## CsBr (CsCl type): finding the pressure that gives a chosen lattice parameter a

Using PBE+D3(BJ) in Quantum ESPRESSO, I searched for the pressure that brings the lattice parameter a of CsBr (CsCl type) to 4.1500 Å, within 0.0100 Å. The available settings are 0, 1, 2, 3 and 4 GPa. No runs are possible between or beyond these values.

The search began at 0 GPa, with a result of 4.3010 Å.

The value so far is too high. Since pressure usually shortens the lattice parameters, I moved to 2 GPa, which gave 4.1535 Å. Since this lies within the tolerance, no further runs were needed. The search took two runs in total.